At which pressure does the volume per atom of CaCd2P2 (P-3m1) come to 23.0 Å³, within 0.1 Å³? This is answered with MACE-MPA-0 in MACE. Values can be obtained at 0, 1.5, 3 and 6 GPa, but not in between.

The search starts at 6 GPa. This gives 21.1 Å³. The result so far is too low. Since pressure lowers the volume per atom, the next setting is 1.5 GPa. It gives 22.4 Å³. A straight line through the last two points crosses the target at about -0.6 GPa. The run at 0 GPa, the nearest setting, gives 23.0 Å³. This lies close enough to the target of 23.0 Å³. The search stops after three runs.

The table that follows summarises the runs. Their order is the order of calculation.

| pressure (GPa) | volume per atom (Å³) |
|---|---|
| 6 | 21.1 |
| 1.5 | 22.4 |
| 0 | 23.0 |